Which of the crystals that contain rhodium has the wanted density

Among 13 crystals that contain rhodium, which one reaches a density of 7.338 g/cm³, to within 0.500 g/cm³? Candidates are calculated one by one with r2SCAN in GPAW 26.7.0.

Here is the mean atomic mass of each candidate, known beforehand.

| candidate | mean atomic mass (u) |
|---|---|
| Al4CuRh (P4/mmm) | 46 |
| YRh3B (Pm-3m) | 82 |
| CuRh2Sn (Heusler) | 97 |
| Nb3Rh (Pm-3n) | 95 |
| LiZn2Rh (Heusler) | 60 |
| Al6Cu2Rh (C2/m) | 44 |
| RhTe (rock salt) | 115 |
| La4Rh3 (I-43d) | 123 |
| NiPt2Rh (P3m1) | 138 |
| RhIr (Pmm2) | 148 |
| ZnRh (CsCl type) | 84 |
| RhGe (zinc blende) | 88 |
| Rh2As (antifluorite) | 94 |

Earlier results for crystals that contain rhodium show that those with a higher mean atomic mass mostly have a higher density. This guides the choice of the next candidate.

Starting with ZnRh, the density is 10.354 g/cm³.

Above target. The next choice is LiZn2Rh, with a lower mean atomic mass of 60 u, giving 7.487 g/cm³.

So this is the crystal that fits the target of 7.338 g/cm³. The search ends after two runs.